Which of 12 crystals of space group P3m1 has an effective electron mass of 0.155 mₑ, to within 0.010 mₑ? To find out, the effective electron mass is calculated for one candidate at a time with PW91 in PySCF. Before any of these values were calculated, the structures were relaxed using PBEsol. The table that follows sets out the minimum direct gap for each candidate, taken from earlier calculations.

| candidate | minimum direct gap (eV) |
|---|---|
| Al3SbAs2 | 0.740 |
| YGaP2 | 1.136 |
| SiSnC2 | 2.296 |
| Al2SbAs | 0.341 |
| ZnCdSe2 | 0.731 |
| Zn3CdS4 | 1.614 |
| Zn2SeS | 1.450 |
| ZnCdTe2 | 0.759 |
| Si5SnC6 | 2.563 |
| Si3PbC4 | 1.699 |
| CdZnS2 | 1.406 |
| CdSiCS | 0.881 |

Earlier results for crystals of space group P3m1 show that those with a larger minimum direct gap mostly have a larger effective electron mass as well, which helps to guide the choice.

Beginning with Zn2SeS, we obtain an effective electron mass of 0.136 mₑ.

The result falls short, pointing to a crystal with a larger minimum direct gap. We take Zn3CdS4, at 1.614 eV, and obtain 0.161 mₑ.

With that result, the search has found its crystal, after two runs.